We look for the pressure that brings the band gap of GaInO3 (P6_3/mmc) to 1.558 eV, with a tolerance of 0.010 eV, using PBEsol calculations in FLEUR. Calculations are possible at 0, 1.5, 3 and 6 GPa, but not at any setting in between.

At 0 GPa, the first calculation gives 1.494 eV. At the extreme setting the value is too low. With no setting further out to try, the search has to continue on the opposite side, and 3 GPa is the next candidate. Its result is 1.611 eV. From a straight line through the two most recent points, the target lies near 1.6 GPa. At 1.5 GPa, the nearest available setting, the result is 1.553 eV. The target of 1.558 eV is met within the tolerance, and the search ends here.